This example asks at which pressure the minimum optical phonon frequency of Hg3S2Cl2 (I2_13) equals 29 cm⁻¹, to within 1 cm⁻¹. We answer it by calculations in the unnamed code with PBE. Calculations are available only at the following settings: 0, 1, 2 and 4 GPa.

The search begins at 0 GPa, where the result is 18 cm⁻¹. Since the first run already sat at one end of the range of settings and its value was too low, the remaining candidates all lie on one side of it. Of these, 2 GPa comes next, and it gives 26 cm⁻¹. Since the last step helped but did not go far enough, the next run is at 4 GPa. It gives 29 cm⁻¹. This is within the tolerance of the target, so the search ends here.